## Finding the biaxial strain in the (001) plane that gives SiGe4 (Imma) a chosen mean nearest-neighbour distance

At which biaxial strain in the (001) plane does the mean nearest-neighbour distance of SiGe4 (Imma) come to 2.412 Å, within 0.003 Å? The following runs with PBEsol in VASP 6.6.1 settle this. Calculations are available only at the following settings: -3, -1.5, 0, +1.5 and +3 %.

We start at 0 % and obtain 2.426 Å. The next run uses −3 %. It was chosen because the value so far is too high and because stretching a crystal usually moves its atoms apart. The result is 2.396 Å.

Drawing a straight line through the last two results, we expect the target near −1.4 %. We run the closest available setting, −1.5 %, and get 2.411 Å. This meets the target within the tolerance, and the search is complete after three runs.